**Matching a required band gap within crystals of space group R3m**

Among 9 crystals of space group R3m, a band gap of 1.2 eV, within 0.1 eV, is sought. Each candidate is calculated in turn with PBE in Quantum ESPRESSO 7.5.

The formation energy of each candidate, known from earlier calculations, is listed below.

| candidate | formation energy (eV/atom) |
|---|---|
| NbGe2B | 0.1521 |
| AlGaIn2Sb4 | −0.1236 |
| K2Ba3SrCa2 | 0.1176 |
| MgCdSeS | −0.9647 |
| Zn7Te5Se2 | −0.5066 |
| K2Ba3Sr2Ca | 0.1211 |
| CaTiO3 | −3.1013 |
| Al4Bi3AsO12 | −2.0129 |
| Hg2PF | −0.3855 |

Among crystals of space group R3m, those with a higher formation energy have mostly had a smaller band gap in earlier results, and the search uses this. For K2Ba3SrCa2, the first candidate, the band gap is 0.0 eV. The result lies below the target, so MgCdSeS is tried next, as its formation energy is lower (−0.9647 eV/atom). It gives 1.6 eV. Drawing a straight line through the two most recent results points to a formation energy of roughly −0.6941 eV/atom. Among the candidates left, Zn7Te5Se2 lies closest, at −0.5066 eV/atom, and its calculation returned 0.5 eV. The search found no match. By the results and the search rule, the wanted crystal should have a formation energy from −0.9647 eV/atom to −0.5066 eV/atom, and no untried candidate lies in that range. The closest result was 1.6 eV, for MgCdSeS.